The question here is which biaxial strain in the (001) plane brings the band gap of PbTe (rock salt) to 0.680 eV, within 0.008 eV. I ran WC in FLEUR MaX-R8.1 to find it. Before these calculations I relaxed the structures with PBEsol. The available runs cover -3, -1.5, 0, +1.5 and +3 % and nothing in between.

The run at +3 % comes out at 0.699 eV. My first run used a setting at one end of the available range, and the value came out too high. That left only the settings on one side. I ran 0 % next, and it gave 0.632 eV. By a linear estimate from the last two runs, the target lies near +2.1 %. I run the closest available setting, +1.5 %, and get 0.679 eV. That is within the tolerance, so I ended the search here after three runs.